The aim of this numerical experiment is to find the pressure at which the lattice parameter a of GaInSbN (P3m1) reaches 3.308 Å, within 0.002 Å, using rVV10 calculations in the unnamed code. Runs are available at 0, 0.5, 1 and 1.5 GPa and at no other setting.

At 1.5 GPa, the starting point of the search, the result is 3.289 Å. As the current result is too low and pressure usually shortens the lattice parameters, the search continues on the side this indicates, with 0.5 GPa. That run gives 3.303 Å. A linear estimate based on the two latest runs puts the target near 0.14 GPa. Running at 0 GPa, the nearest available setting, we obtain 3.311 Å. The search ends without a setting that satisfies the tolerance. Settings 0 GPa and 0.5 GPa are neighbours and their results enclose the target of 3.308 Å, yet both miss it by more than allowed. Interpolating linearly between them places the target near 0.19 GPa, while the closest actual result, 3.311 Å, belongs to 0 GPa.